# Adjustment of biaxial strain in the (100) plane to obtain a prescribed in-plane stress for VCoO4 (Cmmm)

It is to be determined at which biaxial strain in the (100) plane the in-plane stress of VCoO4 (Cmmm) reaches -9.96 GPa, within 1.00 GPa. This is answered by calculations with PBEsol in VASP 6.6.1. Runs are possible at the following settings only: -2, -1, +1 and +2 %.

A first calculation at -2 % yields -14.19 GPa. The next setting is +1 %, since the value so far is too low and more stretching needs more tensile stress. The run with +1 % returns 6.04 GPa. From a linear estimate based on the last two results, the target is expected near -1.4 %. The closest setting that can be used is -1 %, where -6.72 GPa is obtained. No setting meets the tolerance. The target of -9.96 GPa lies between the results for the neighbouring settings -2 % and -1 %, but neither result is close enough. The closest is -1 %, with -6.72 GPa. A straight line between the two results reaches the target at about -1.4 %.